Among 15 crystals that contain iron, which reaches a maximum atomic spin moment of 1.16 μB to within 0.06 μB? Quantum ESPRESSO 7.5 calculations with PBE, one candidate at a time, will tell. Earlier calculations give the following volumes per atom for the candidates.

| candidate | volume per atom (Å³) |
|---|---|
| Fe2Au3 (I4/mmm) | 15.8 |
| Fe2CoNi (P4mm) | 11.4 |
| FeCoNi2 (Cmmm) | 11.1 |
| MnFe2Co (Pmmm) | 11.4 |
| V2FeAuO7 (C2) | 13.3 |
| FeB (I4_1/amd) | 8.0 |
| FeNiB (Fmmm) | 8.9 |
| Fe3Ni2 (Immm) | 11.5 |
| Fe2Co6Ni6PdPt (I4mm) | 11.7 |
| Fe2Ni3 (I4/mmm) | 11.2 |
| Fe6PtGe (P4/mmm) | 12.5 |
| Fe2Co3Ni5 (P4/mmm) | 11.3 |
| FeCoB2 (Pmc2_1) | 7.8 |
| FeNi2Rh (Pmm2) | 12.1 |
| CsFe2Se3 (Cmcm) | 28.8 |

Guide for the choice: in earlier results for crystals that contain iron, the maximum atomic spin moment was mostly larger where the volume per atom was larger.

1. First run: MnFe2Co, giving 2.58 μB.
2. Too high, so next comes a crystal with a smaller volume per atom: FeCoB2, at 7.8 Å³. It gives 1.13 μB.

That is the crystal sought. Search complete after two runs.